**Setting the ionisation energy of Cu2O (Pn-3m) by varying the thickness of a film with (111) faces**

The question is which thickness of a film with (111) faces gives Cu2O (Pn-3m) an ionisation energy of 4.85 eV, with a tolerance of 0.01 eV. r2SCAN calculations in VASP 6.6.1 settle it. Runs are restricted to 4.9, 7.3, 9.8 and 12.2 Å, and the search is confined to these settings.

First, 4.9 Å: the run gives 5.27 eV.

The first run used the setting at one end of the range, and its result was too high. Only settings on one side remain, so the next run used 7.3 Å, which gave 4.87 eV.

The step helped but fell short. Further on, at 9.8 Å, the result is 4.85 eV.

That result is within the tolerance, and the search stops after three runs.